I looked for a crystal among 12 films with (110) faces that contain oxygen with an ionisation energy of 5.90 eV, give or take 0.10 eV. Each candidate was calculated in turn with PBE in Quantum ESPRESSO. I collected the mean nearest-neighbour distance of the candidates from earlier calculations in this table:

```json
[
  {"candidate": "CaV2O6(110)", "crystal structure": "C2/m", "film": "6.9 Å", "mean nearest-neighbour distance (Å)": 1.761},
  {"candidate": "SnPbO2(110)", "crystal structure": "Imma", "film": "7.9 Å", "mean nearest-neighbour distance (Å)": 2.190},
  {"candidate": "NbCrO4(110)", "crystal structure": "I4_1md", "film": "7.0 Å", "mean nearest-neighbour distance (Å)": 1.906},
  {"candidate": "Mg3Zn2O5(110)", "crystal structure": "I4/mmm", "film": "8.6 Å", "mean nearest-neighbour distance (Å)": 2.121},
  {"candidate": "ZrO2(110)", "crystal structure": "I4_1/amd", "film": "7.1 Å", "mean nearest-neighbour distance (Å)": 2.006},
  {"candidate": "ZnBeO2(110)", "crystal structure": "I-42d", "film": "7.6 Å", "mean nearest-neighbour distance (Å)": 1.691},
  {"candidate": "SiGeO4(110)", "crystal structure": "C222_1", "film": "5.1 Å", "mean nearest-neighbour distance (Å)": 1.668},
  {"candidate": "TiSiO4(110)", "crystal structure": "I4_1md", "film": "6.6 Å", "mean nearest-neighbour distance (Å)": 1.770},
  {"candidate": "CaSeO3(110)", "crystal structure": "Pnma", "film": "7.8 Å", "mean nearest-neighbour distance (Å)": 1.835},
  {"candidate": "Y2Si2O7(110)", "crystal structure": "C2/m", "film": "10.8 Å", "mean nearest-neighbour distance (Å)": 1.746},
  {"candidate": "HfSiO4(110)", "crystal structure": "F-43m", "film": "5.8 Å", "mean nearest-neighbour distance (Å)": 1.693},
  {"candidate": "Ti2N2O(110)", "crystal structure": "Cmc2_1", "film": "5.2 Å", "mean nearest-neighbour distance (Å)": 1.813}
]
```

I chose the next candidate using a trend from earlier results for films with (110) faces that contain oxygen: where the mean nearest-neighbour distance is larger, the ionisation energy is mostly lower.

1. For Mg3Zn2O5(110), the first one I calculated, the ionisation energy is 5.01 eV.
2. That is too low, so next is a crystal with a smaller mean nearest-neighbour distance: ZrO2(110), with 2.006 Å. It gives 5.90 eV.

This crystal fits the target within the tolerance, and I stopped the search after two runs.